We run VASP with Hartree-Fock at several values of the strain along [111] under uniaxial stress until the minimum direct gap of PbO2 (Pa-3) lies within 0.01 eV of 6.74 eV. The structures come from a prior relaxation with r2SCAN. Runs are possible only at 0, +1, +2 and +3 %, and the search therefore stays within this set.

We start at 0 % and obtain 6.84 eV. An extreme setting opens the search, and its result exceeds the target. The remaining candidates therefore all lie on one side. The protocol now runs +2 % and records 6.72 eV. The runs at 0 % and +2 % enclose the target. We place the next run at +1 % and get 6.78 eV. Between the adjacent settings +1 % and +2 % the result passes the target of 6.74 eV, but neither value is close enough. The best available is +2 %, which gives 6.72 eV. A linear estimate puts the target at about +1.7 %.